At which biaxial strain in the (010) plane does the volume per atom of BaTiO3 (Amm2) reach 13.069 Å³, within 0.030 Å³? I answered this with PET-OMat-S+D3(BJ) calculations in UPET 0.3.1. The only settings available for runs are -1.5, -0.75, 0, +0.75 and +1.5 %.

Starting at +1.5 %, I get 13.463 Å³. The result so far is too high. Since stretching a crystal usually gives it more volume, I moved to 0 %, which gives 13.141 Å³. I kept going the same way, to −0.75 %, and got 12.985 Å³. The search ends without a match. The target of 13.069 Å³ lies between the results for −0.75 % and 0 %, which are neighbouring settings, but neither is within the tolerance. The closest is 0 %, with 13.141 Å³. A straight line between the two results reaches the target at about −0.35 %.